# The uniaxial stress of Ni2SiGe (Pmc2_1) as a function of strain along [100] under uniaxial stress, with a search for a target value

I look for the strain along [100] under uniaxial stress at which the uniaxial stress of Ni2SiGe (Pmc2_1) comes to −1.33 GPa, within 0.30 GPa, using PBEsol in VASP 6.6.1. The available settings are -3, -1.5, +1.5 and +3 %, and I have no runs between them.

At +3 %, the first result is 2.96 GPa. The last result was too high. Since more stretching needs more tensile stress, the target lies toward −1.5 %, and that run gave −1.49 GPa. With this, the search is done. The result is within the tolerance, and it took two runs. Exactly −1.33 GPa would correspond to about −1.34 %, interpolated between the runs.